Selecting from crystals of space group P4mm a crystal of given minimum direct gap

There are 13 crystals of space group P4mm to choose from, and the aim is a minimum direct gap of 0.743 eV, within 0.070 eV. Each candidate's minimum direct gap is computed separately at the WC level in Quantum ESPRESSO 7.5. Structural relaxation had been carried out in advance with PBEsol.

Each candidate's mean atomic mass is known from the outset and appears in the table that follows.

```
candidate   mean atomic mass (u)
SrZrTiPbO6                  53.0
BaTiO3                      46.6
CaSn3Pb2O9                  63.6
TiPbTeO2                    82.9
PbTiO3                      60.6
K2Ag2TeSe                   83.4
Ba2ZrTiO6                   51.0
BaSrTi2O6                   41.7
NaNbO3                      32.8
TiPbSO2                     63.8
Ba2TiPbO6                   62.6
CaTi3Pb2O9                  49.5
BaHfS3                      82.4
```

Earlier results for crystals of space group P4mm show that those with a higher mean atomic mass mostly have a smaller minimum direct gap, and this guides the choice of candidate.

The first candidate is BaHfS3, whose minimum direct gap comes out at 0.918 eV. To lower the result, a candidate with a higher mean atomic mass is needed, and K2Ag2TeSe (83.4 u) is calculated next, giving 0.522 eV. This is too low, so a crystal with a lower mean atomic mass is taken next: TiPbTeO2, whose mean atomic mass is 82.9 u. It gives 0.748 eV. This is the crystal that was sought, and the search ends after three runs.